This search concerns AgBr (rock salt). We want the isotropic strain at which its volume per atom is 25.36 Å³, within 0.20 Å³. All runs use r2SCAN in the unnamed plane-wave code. Only the settings -3.71, -0.93, -0.36, 0, +1.5, +2.89 and +2.95 % can be used for the runs.

First we calculate at 0 %. This gives 24.20 Å³. So far the result is too low. We use a known fact here: a stretched lattice has more volume per atom. This points to +2.89 %, which gives 26.36 Å³. We draw a straight line through the last two results. It meets the target at about +1.552 %. We run at +1.5 %, the closest setting we have, and get 25.30 Å³. This is within the tolerance, so the search ends.

The following table gives each run from the steps above, in the order they were made.

| strain (%) | volume per atom (Å³) |
|---|---|
| 0 | 24.20 |
| 2.89 | 26.36 |
| 1.5 | 25.30 |